What biaxial strain in the (111) plane brings the in-plane stress of AlCuRu (half-Heusler) to -1.13 GPa? We accept anything within 0.30 GPa and find it with PET-MAD-S 1.6 calculations in UPET 0.3.1. The list of possible settings is short: -3, -1.5, +1.5 and +3 %. Nothing outside that list can be run.

We begin at +3 %, which gives 3.85 GPa. The result is too high. It helps to recall that more stretching needs more tensile stress. Following that, we try -1.5 %, which gives -0.51 GPa. Closer, but not there yet. Going further, to -3 %, gives -1.28 GPa. That is within the tolerance, and the search stops after three runs.